The task is to pick, from 12 crystals of space group I-42m, one with a minimum direct gap of 2.24 eV, allowing 0.20 eV either way. The minimum direct gap of each candidate is calculated with r2SCAN in VASP, one at a time.

We begin with what earlier calculations tell us: the volume per atom of every candidate, shown in the table below.

```
candidate   volume per atom (Å³)
NaLaPb2O6                   14.5
LuScIn2O6                   12.8
Cu2HgCl4                    24.0
NbCu3Se4                    21.8
MgAg2SnS4                   23.8
LuYAl2O6                     9.9
KHf2BiO6                    13.4
CaLi2SiO4                   10.2
NaLaZr2O6                   13.6
ZnCu2GeS4                   18.5
AlInTl2Se4                  27.8
Al4SeCN2                    13.1
```

Our choice was guided by earlier results for crystals of space group I-42m, which show that those with a larger volume per atom mostly have a smaller minimum direct gap.

The first candidate is NbCu3Se4, and its minimum direct gap comes out as 0.51 eV. This is too low, so we next take a crystal with a smaller volume per atom: ZnCu2GeS4, whose volume per atom is 18.5 Å³. It gives 0.79 eV. That lies below the target, so we move to NaLaPb2O6, which has a smaller volume per atom of 14.5 Å³. The calculation gives 0.37 eV. Against the rule of thumb, NaLaPb2O6 takes us further from the target. The volume per atom is clearly not the whole story, but the search goes on. Since we are below the target, we look for a smaller volume per atom. For CaLi2SiO4 it is 10.2 Å³, and the result is 6.75 eV. The last two results define a straight line, which meets the target at a volume per atom of about 13.2 Å³. Of the remaining candidates, Al4SeCN2 with 13.1 Å³ is nearest to this, and it gives 0.90 eV. From a linear estimate based on the last two results, a volume per atom of about 12.4 Å³ should reach the target. The best match left is LuScIn2O6, at 12.8 Å³, which gives 2.30 eV. The crystal LuScIn2O6 meets the target with 2.30 eV, after six runs.